The question is which pressure brings the mean nearest-neighbour distance of Ni2SBr2O (Pmm2) to 2.206 Å, within 0.001 Å. Each run uses rev-vdW-DF2 in VASP. Available settings for runs: 0, 1.5, 3 and 4.5 GPa, and none in between.

Starting at 0 GPa gives 2.213 Å. The value so far is too high. Since pressure usually brings the atoms closer together, the next run uses 1.5 GPa, which gives 2.206 Å. The result lies within tolerance, and the search is complete after two runs.